This search goes through 15 crystals of four elements to find one with an effective electron mass of 0.44 mₑ within 0.03 mₑ. The calculations use r2SCAN in the unnamed plane-wave code, one crystal at a time. Structural relaxation had been done separately, with PBE, prior to the calculations reported here. For each candidate, the minimum direct gap is already known from previous calculations. The values are:

```
candidate           minimum direct gap (eV)
La2ScAlO6 (P4/mmm)                    3.420
SrCaNCl (R3m)                         2.473
SrAg4PbO4 (C2)                        2.289
In8TeSeS6 (Cm)                        1.801
Al2Ga2InSb5 (R3m)                     0.300
Zr2HfSiO8 (Amm2)                      4.175
Zn2Al3InO8 (Cm)                       2.639
Sr2ZrSnO6 (P4/mmm)                    3.453
MgZnCd2O4 (P3m1)                      0.790
MgZn4CdO6 (Cm)                        1.223
BaCdSeO (Pm)                          0.729
HfGe2SnO8 (Cm)                        3.104
Lu2TaNbO8 (P2)                        4.213
Y2Ni2BiSb (R3m)                       1.128
Bi2Sb2Te5Se (Cm)                      0.637
```

Earlier results for crystals of four elements show that those with a larger minimum direct gap mostly have a larger effective electron mass. This guides the choice of the next candidate.

1. We start with SrAg4PbO4, which gives 0.76 mₑ.
2. Since the value is too high, the next candidate is In8TeSeS6, with a smaller minimum direct gap of 1.801 eV. Its result is 0.45 mₑ.

This crystal is the one sought, and the search ends with two runs in total.